**Tuning the density of VNi2 (Immm) by strain along [100] under uniaxial stress**

Target: a density of 8.783 g/cm³ for VNi2 (Immm), with a tolerance of 0.006 g/cm³. The setting to vary is the strain along [100] under uniaxial stress, and the calculations use LDA in CP2K 2026.2. We can only run the calculations at -2, -1, 0, +1 and +2 %.

Run one is at 0 %. It gives 8.753 g/cm³. The current value is too low. From physics, stretching a crystal usually lowers its density. That points us to −2 %, and the run gives 8.817 g/cm³. A linear estimate based on the last two runs gives −0.9 %. Next is −1 %, the closest available setting, with a result of 8.782 g/cm³. That result is close enough to the target of 8.783 g/cm³, and we stop after three runs.